The search asks which of 10 crystals that contain copper has a Drude plasma energy of 5.604 eV, within 0.100 eV. The Drude plasma energy is calculated with PBE in VASP 6.6.1, one candidate at a time. For each candidate, the Fermi velocity is already available from earlier calculations and is collected in the table that follows.

| candidate | mean Fermi velocity (×10⁵ m/s) |
|---|---|
| Al2CuRh (Heusler) | 8.4 |
| CuPt (WC type) | 7.4 |
| Ni3Cu (I4/mmm) | 2.1 |
| Al2Cu (antifluorite) | 11.4 |
| Co2CuAg (P-6m2) | 3.2 |
| CoCuPd (P3m1) | 3.1 |
| Al3Cu (P4/mmm) | 11.1 |
| NiCu (I4_1/amd) | 2.0 |
| MgCuSn (half-Heusler) | 9.8 |
| Ta2AlCu (Pmmm) | 3.9 |

Among crystals that contain copper, earlier results indicate that a higher Fermi velocity mostly goes with a higher Drude plasma energy, so the search was steered by the Fermi velocity of each candidate.

1. Calculating Al2CuRh first yields a Drude plasma energy of 7.205 eV.
2. To bring the value down, the search turns to Ta2AlCu, which has a lower Fermi velocity of 3.9 ×10⁵ m/s. Its result is 4.660 eV.
3. That result is too low, so the next candidate is a crystal with a higher Fermi velocity: CuPt, whose Fermi velocity is 7.4 ×10⁵ m/s. It gives 6.825 eV.

The search ended after three runs without a match. Taken together, the results so far and the rule that guided the search point to a crystal with a Fermi velocity between 3.9 ×10⁵ m/s and 7.4 ×10⁵ m/s, but none of the untried candidates falls in that range. The closest result was that of Ta2AlCu, at 4.660 eV.